**Determination of the biaxial strain in the (0001) plane yielding a specified volume per atom for GaN (wurtzite)**

Calculations with PBE in the unnamed code were used to find the biaxial strain in the (0001) plane at which GaN (wurtzite) attains a volume per atom of 11.387 Å³, within 0.040 Å³. Runs are restricted to the settings -2, -1, 0, +1 and +2 %.

Initially, a value of 11.758 Å³ was obtained at 0 %.

Because stretching a crystal usually gives it more volume, a value that is too high indicates on which side the next setting should lie. Accordingly, −2 % was tried, with a result of 11.395 Å³. The target of 11.387 Å³ was thus met within the tolerance, and no further runs were made.